In this part I wanted to find out at which biaxial strain in the (001) plane the band gap of PbTe (rock salt) reaches 0.63 eV, within 0.01 eV. To answer this I ran calculations with PBEsol in VASP. Runs were possible only at -1, -0.5, 0, +0.5 and +1 %, so I had to choose from these values.

For a starting point I chose -1 %. This gave 0.60 eV. Since I had started at one end of the range and the result was too low, I could only move in one direction. I chose 0 % next, and it gave 0.65 eV. From a linear estimate based on the last two runs, the target should be at about -0.40 %. I ran the closest available setting, -0.5 %, and got 0.63 eV. The run at -0.5 % gave 0.63 eV, which is close enough to 0.63 eV. In total I needed three runs.